Task: find the biaxial strain in the (001) plane that gave V2WO8 (Cmm2) an effective hole mass of 1.884 mₑ, to within 0.005 mₑ. The calculations were done with PBEsol in VASP. The available settings were -1, -0.5, 0, +0.5 and +1 %, and no calculations were made between or beyond them.

A first run was made at 0 %. It gave 1.857 mₑ. As the first value was too low and its trend unknown, a second run was made at -1 %, which gave 1.820 mₑ. Treating the last two results as lying on a straight line gave an estimate of about +0.73 %, so the next run was made at +0.5 %, yielding 1.884 mₑ. The value was within the tolerance of the target, which ended the search.